## Finding a crystal with a given volume per atom among crystals that contain scandium

Below, 13 crystals that contain scandium are examined one at a time until one has a volume per atom within 0.1 Å³ of 9.3 Å³. Each volume per atom is calculated with rigid-ion Morse in LAMMPS.

The mean atomic mass of each candidate is already known and is listed below.

```
candidate           mean atomic mass (u)
Sc4Zr2TiO12 (R-3)                  31.69
ScAlCu2O4 (P-6m2)                  32.88
ScAlMgO4 (Imma)                    22.89
ScAlO3 (R3)                        23.99
ScAl3O6 (R-3)                      22.19
Sc2ZnSiO6 (P-6m2)                  27.94
Sc2O3 (R-3c)                       27.58
Sc3AlO6 (R3)                       25.78
ScAlO3 (R32)                       23.99
Sc2SiGeO7 (C2/m)                   27.51
Sc2ZnGeO6 (P-6m2)                  32.39
BaSc2SnO6 (P4/mmm)                 44.19
ScZnAlO4 (Imma)                    28.76
```

We rely on a trend seen in earlier results for crystals that contain scandium. Those with a higher mean atomic mass mostly have a larger volume per atom.

1. The search begins with Sc2SiGeO7, and the result is 12.1 Å³.
2. Since the result exceeds the target, the next choice is ScAlMgO4, whose mean atomic mass of 22.89 u is lower. It yields 10.8 Å³.
3. The value is too high, which points to a lower mean atomic mass. The next choice, ScAl3O6 at 22.19 u, yields 9.2 Å³.

This crystal is the one the search was for. It took three runs to find it.